At which biaxial strain in the (0001) plane does Al2SeS (P-6m2) have a band gap of 1.150 eV, within 0.010 eV? Calculations with PBE+D3(BJ) in GPAW provide the answer. We cannot choose the setting freely, because runs are possible only at -1.6, -0.8, 0, +0.8 and +1.6 %.

Our first run is at 0 %. It gives 1.254 eV. We are above the target, and with only one run the way forward is not clear. At +0.8 % the value is 1.205 eV.

A linear estimate based on the last two runs places the target at roughly +1.70 %. At +1.6 %, the closest setting we can use, the result is 1.156 eV. Since this lies within the tolerance, no further runs are needed. In total the search took three runs.